The task is to find the biaxial strain in the (0001) plane at which Ta2Nb2WC5 (R-3m) has an in-plane stress of -7.8 GPa, within 0.8 GPa. For this, calculations are made with PET-MAD-S 1.6 in UPET. The choice of settings is limited, since a run can be set up only at -2, -1, +1 and +2 %.

To begin with, a calculation is made at +1 %. It gives 3.6 GPa.

So far the result is too high. It is known that more stretching needs more tensile stress. Accordingly, -2 % is tried next, and -8.3 GPa is obtained.

The target is therefore met within the tolerance, and the search ends here after two runs.